The aim is to identify, among 14 crystals that contain calcium, one with a density of states near the Fermi level of 0.55 states/eV per atom within 0.02 states/eV per atom. The candidates are calculated one after the other with LAK in VASP 6.6.1. The geometries had been obtained in advance by relaxation with PBE.

The candidates are listed below together with their mean atomic mass, which is already known.

<table>
<tr><th>candidate</th><th>mean atomic mass (u)</th></tr>
<tr><td>CaPt5 (P6/mmm)</td><td>169</td></tr>
<tr><td>Ca2TiTaO6 (P4/mmm)</td><td>40</td></tr>
<tr><td>CaZn5 (P6/mmm)</td><td>61</td></tr>
<tr><td>CaHgSn2 (P4/mmm)</td><td>120</td></tr>
<tr><td>CaMn5Ir2 (Amm2)</td><td>87</td></tr>
<tr><td>Ca2InAuO4 (P4/mmm)</td><td>57</td></tr>
<tr><td>CaCuTeO (Pmmm)</td><td>62</td></tr>
<tr><td>Ca2FeSbO6 (P4/mmm)</td><td>35</td></tr>
<tr><td>Ca2ZnPt (Amm2)</td><td>85</td></tr>
<tr><td>Ca2CdGe (Fmmm)</td><td>66</td></tr>
<tr><td>BaCaFe2O6 (P4/mmm)</td><td>39</td></tr>
<tr><td>CaCu5 (P6/mmm)</td><td>60</td></tr>
<tr><td>CaTaFePbO6 (F-43m)</td><td>58</td></tr>
<tr><td>Ca2GaAuO4 (P4/mmm)</td><td>51</td></tr>
</table>

The choice is guided by a trend seen in earlier results for crystals that contain calcium: among them, a higher mean atomic mass mostly goes with a higher density of states near the Fermi level.

For the first candidate, Ca2FeSbO6, the calculation gives 0.08 states/eV per atom. Since the value falls short of the target, a candidate with a higher mean atomic mass is chosen, namely CaHgSn2 (120 u). The calculation yields 0.49 states/eV per atom. A crystal with a higher mean atomic mass is needed because the last value is too low. The choice falls on CaPt5 (mean atomic mass 169 u), which gives 0.56 states/eV per atom. Since this value lies within the tolerance, the crystal is identified as the one that was sought, three runs having been made in all.